Here the question is which crystal among 16 crystals that contain cobalt reaches a shear modulus of 158.9 GPa, within 3.0 GPa. We calculate the shear modulus candidate by candidate with MACE-MPA-0 in MACE 0.3.16. From earlier calculations we know the volume per atom of each candidate, and these values are collected in the table that follows.

<table>
<tr><th>candidate</th><th>volume per atom (Å³)</th></tr>
<tr><td>HfCoPdSi2 (I-4m2)</td><td>14.538</td></tr>
<tr><td>Co2PtSi6 (P-3m1)</td><td>14.056</td></tr>
<tr><td>Al8Co2NiPt (P422)</td><td>14.524</td></tr>
<tr><td>Mn2FeCo (Pmm2)</td><td>10.585</td></tr>
<tr><td>Fe3CoB4 (Pmn2_1)</td><td>7.747</td></tr>
<tr><td>CoCuPt (P3m1)</td><td>13.245</td></tr>
<tr><td>Zr3Co2Ni2Si5 (Pmm2)</td><td>15.767</td></tr>
<tr><td>FeCoSi4 (Imma)</td><td>13.002</td></tr>
<tr><td>Co2NiRu (P4/mmm)</td><td>11.768</td></tr>
<tr><td>Co3IrSi4 (Pm)</td><td>12.405</td></tr>
<tr><td>Co2Au3 (R-3m)</td><td>15.514</td></tr>
<tr><td>Fe7CoNi5Pd (P4mm)</td><td>11.828</td></tr>
<tr><td>Co3Se4 (Fd-3m)</td><td>17.463</td></tr>
<tr><td>Al10Co3PtRh (Pm)</td><td>15.777</td></tr>
<tr><td>CoPdPt2Si8 (R-3m)</td><td>15.522</td></tr>
<tr><td>CoNiGe4 (P4/nmm)</td><td>15.567</td></tr>
</table>

Among crystals that contain cobalt, earlier results show that the shear modulus is mostly lower when the volume per atom is larger, which gives us a sensible order in which to test the candidates.

We begin the search with Fe7CoNi5Pd, obtaining a shear modulus of 72.3 GPa.

Because the value is below the target, we look for a smaller volume per atom and take Fe3CoB4 (7.747 Å³). Its result is 159.0 GPa.

The search among the crystals is complete, since this one meets the target of 158.9 GPa.